The task here is to pick out, from 14 crystals of three elements, one with a band gap of 6.40 eV to within 0.30 eV. The band gap is calculated one crystal after another, using r2SCAN in the unnamed code.

Each candidate's mean atomic mass is already available. The list:

```
candidate	structure	mean atomic mass (u)
LiBH4	P6_3mc	3.63
TlMnCl3	cubic perovskite	73.13
Sr2TeS	P4/mmm	83.72
SrPtAs	P6_3/mmc	119.21
Mg2OsH6	Fm-3m	27.21
K3OF	Pm-3m	30.46
AlGa7N8	P3m1	39.19
HfSi7O16	P1	26.29
RbAg3Se2	C2/m	94.50
Sr2TeSe	R-3m	95.45
CsPdSe3	I4/mmm	95.25
EuCd2P2	P-3m1	87.75
Ge2CN4	Pm	30.47
La3AlN	Pm-3m	91.54
```

Past results on crystals of three elements point one way. A higher mean atomic mass usually comes with a smaller band gap, and that helps decide what to try.

1. Candidate 1 is CsPdSe3, with a band gap of 0.00 eV.
2. That's too low, so next is a crystal with a lower mean atomic mass: LiBH4, at 3.63 u. It gives 7.31 eV.
3. The last two results, joined by a straight line, point to a mean atomic mass of about 15.04 u. Among the candidates left, HfSi7O16 is nearest, with 26.29 u, and gives 6.33 eV.

That matches the target of 6.40 eV, and the search is done after three runs.